At which biaxial strain in the (111) plane does Ni (fcc) have a density of 8.943 g/cm³, to within 0.010 g/cm³? Calculations with EAM in LAMMPS are used to answer this. The available settings are 0, +0.8, +1.6 and +2.4 %, and runs at settings in between are not possible.

The search begins at +0.8 %, which gives 8.838 g/cm³. Our value at this stage is too low, and stretching a crystal usually lowers its density. The next setting is therefore 0 %, with a result of 8.939 g/cm³. The search is complete after two runs, since the value meets the tolerance.